**Finding the biaxial strain in the (001) plane at which SiGe3Sn2N8 (Pm) reaches a set mean nearest-neighbour distance**

Problem: at which biaxial strain in the (001) plane does the mean nearest-neighbour distance of SiGe3Sn2N8 (Pm) reach 1.8413 Å, within 0.0008 Å? Calculations with PET-MAD-S 1.6 in UPET answer this. The setting must be one of -1, 0, +1 and +2 %, as no other runs are possible.

At 0 %, the first run gives 1.8352 Å. Here the value is too low. It is known that stretching a crystal usually moves its atoms apart, so +2 % is chosen next. The run gives 1.8429 Å. Since the target falls between the values at 0 % and +2 %, +1 % is tried, giving 1.8391 Å. Conclusion: no setting meets the target. +1 % and +2 % are neighbours, and the target of 1.8413 Å falls between their results without either coming within the tolerance. Closest is +2 % at 1.8429 Å, and linear interpolation puts the target near +1.6 %.